Using UPET with PET-OMat-S, the Young's modulus was computed candidate by candidate to find which of 10 crystals that contain zirconium comes to 160.46 GPa within 9.00 GPa.

For reference, the table below lists the formation energy of all candidates, taken from earlier calculations.

| candidate | formation energy (eV/atom) |
|---|---|
| ZrTa4N5 (P-6m2) | -1.2548 |
| Zr2Hf3CN4 (R3m) | -1.6789 |
| ZrTa (Cmmm) | 0.1598 |
| ZrVC2 (C2/m) | -0.5621 |
| Zr2Hf3N5 (I4/mmm) | -1.8111 |
| ZrSi4GeN8 (I-4) | -0.8864 |
| ZrHfNbCN2 (P4/mmm) | -1.2948 |
| Zr2HfAl3Ni3 (Amm2) | -0.6484 |
| ZrTiRe4 (P6_3mc) | -0.2989 |
| Zr4BS2N (P-3m1) | -1.4624 |

Earlier results for crystals that contain zirconium show that those with a higher formation energy mostly have a lower Young's modulus. This trend guided the choice of candidates.

1. First in line is ZrVC2, yielding 357.51 GPa.
2. The value lies above the target. The search therefore moves to ZrTa, whose formation energy of 0.1598 eV/atom is higher, and obtains 41.01 GPa.
3. A linear estimate from the last two results places the target near a formation energy of -0.1127 eV/atom, so ZrTiRe4, at -0.2989 eV/atom the closest among those left, is calculated next. It yields 165.28 GPa.

This matches 160.46 GPa within the tolerance, and the search ends with this crystal.